## Finding the pressure that gives K3LiO2 (Pn-3m) a chosen minimum direct gap

Using HSE06 in VASP, I searched for the pressure at which K3LiO2 (Pn-3m) has a minimum direct gap of 3.64 eV, with a tolerance of 0.04 eV. Prior to the calculations reported here, each structure was relaxed with r2SCAN. The calculations were limited to the settings 0, 4, 8, 12 and 16 GPa. Any answer therefore refers to one of these values rather than to a point in between.

A first run was made at 4 GPa, and the result is 3.25 eV. This is too low, and one run does not show which way to go, so a second run was made at 12 GPa. It gives 3.63 eV. As this falls within the tolerance, no further runs were needed.